For SiGe (zinc blende), we look for the thickness of a hydrogen-capped film with (110) faces that gives an ionisation energy of 4.724 eV (within 0.020 eV). Calculations with PBE in Quantum ESPRESSO 7.5 will tell us. Keep in mind that we cannot pick any setting we like. Runs exist for 4, 6, 7.9 and 9.9 Å and nothing else.

We begin with a run at 4 Å. It returns 5.024 eV. The first run sat at the edge of the available settings. Its result was too high, so every remaining candidate lies on one side. We try 7.9 Å and get 4.602 eV. The target lies between the results at 4 Å and 7.9 Å. So we try 6 Å, which lies between them. It gives 4.734 eV. The result lies within the tolerance. The search is over after three runs.